## The formation energy of crystals that contain bismuth: a screening study

Which of 13 crystals that contain bismuth has a formation energy of -1.7003 eV/atom, within 0.0800 eV/atom? The formation energy is calculated with PBE in GPAW 26.7.0, one candidate at a time.

The volume per atom of each candidate is known from earlier calculations and is listed below.

| candidate | structure | volume per atom (Å³) |
|---|---|---|
| GeBi2Te4 | I-4m2 | 34.029 |
| NaNbBi2O6 | P4mm | 15.063 |
| SrBiBrO2 | Cmcm | 22.102 |
| YNiBi | half-Heusler | 22.708 |
| Ba2BiSbS6 | C2/m | 27.678 |
| Li3Bi | P6_3/mmc | 21.282 |
| NaZrTiBiO6 | Cm | 16.539 |
| NiPdBi2 | P-3m1 | 21.515 |
| AlGaBiAs | R3m | 28.481 |
| Zn4Bi2S | P4/mmm | 25.258 |
| Ag2Bi3 | P-3m1 | 28.082 |
| GeBiSbS4 | I-4m2 | 24.163 |
| AuBi4 | Ccce | 30.650 |

As a guide, earlier data on crystals that contain bismuth show that the formation energy is mostly higher for those whose volume per atom is larger.

First, AuBi4 is calculated. Its formation energy is 0.0209 eV/atom.

With the result too high, the search turns to a smaller volume per atom. Li3Bi, with 21.282 Å³, gives -0.5417 eV/atom.

The value lies above the target, so NaNbBi2O6, whose volume per atom is smaller at 15.063 Å³, is calculated next. It gives -1.7158 eV/atom.

The target of -1.7003 eV/atom is met by NaNbBi2O6, at -1.7158 eV/atom. The search took three runs.